Screening of films that contain tin for a target ionisation energy

Among 9 films that contain tin, a crystal with an ionisation energy of 5.39 eV, within 0.07 eV, is sought. Candidates are calculated one after the other with PBE in SIESTA. The crystal structures had been relaxed with PBEsol before these calculations were made.

The band gap of each candidate, as known from earlier calculations, is listed in the following table.

\begin{tabular}{lrrr}
\hline
candidate & crystal structure & film & band gap (eV) \\
\hline
ZnSnO3(001) & C2/m & 7.5 Å & 1.83 \\
Mg2SiSnN4(100) & I-4 & 9.4 Å & 0.16 \\
SiSn(001) & Pmma & 12.1 Å, H-capped & 0.35 \\
Ge2Sn3C(11-20) & P3m1 & 4.1 Å & 0.42 \\
LiInSn(110) & half-Heusler & 4.7 Å & 0.38 \\
Si3GeSnC3(11-20) & R3m & 6.7 Å & 0.23 \\
SnS(010) & Pnma & 8.0 Å & 1.07 \\
Ti2SnBrN3(110) & P4/mmm & 4.3 Å & 0.38 \\
ZrSnS4(110) & – & 8 Å, S at the surface & 0.89 \\
\hline
\end{tabular}

For films that contain tin, it is known from earlier results that a larger band gap mostly goes with a higher ionisation energy. Candidates are chosen with this in mind. A first calculation was made for Si3GeSnC3(11-20), giving 4.43 eV. Since the result was too low, SnS(010) was chosen next for its larger band gap of 1.07 eV. A value of 5.03 eV was obtained. According to a straight line through the last two results, a band gap of about 1.57 eV is needed. The nearest remaining candidate, ZnSnO3(001) (1.83 eV), gave 7.54 eV. The search has been concluded without a match. On the basis of the results obtained so far and the rule used to guide the search, the wanted crystal is expected to have a band gap between 1.07 eV and 1.83 eV, but none of the untried candidates falls in that range. The closest result, 5.03 eV, was obtained for SnS(010).